Which of 10 single layers has an effective electron mass of 0.36 mₑ, within 0.02 mₑ? The effective electron mass is calculated with PBE in CP2K 2026.2 for one candidate at a time. Before these calculations, all structures had been relaxed with PBE+D3(BJ).

Previously calculated minimum direct gaps of the candidates are as follows.

```
candidate   minimum direct gap (eV)
ZrMoTeO8                      3.342
Nb2O5                         2.855
W2SeS3                        1.858
ZrHf3Se4S4                    0.738
ZrHf3Se7S                     0.532
HfPt2S6                       1.444
WMoS4                         1.799
Ta2BiPS4O4                    2.544
WMoO4                         1.764
HfSn2Se6                      0.900
```

The choice relies on earlier results for single layers: where the minimum direct gap is larger, the effective electron mass is mostly larger. The first candidate is HfSn2Se6, with an effective electron mass of 0.40 mₑ. Above target. ZrHf3Se4S4, whose minimum direct gap is smaller at 0.738 eV, gives 0.35 mₑ. This crystal is the one sought. Search complete.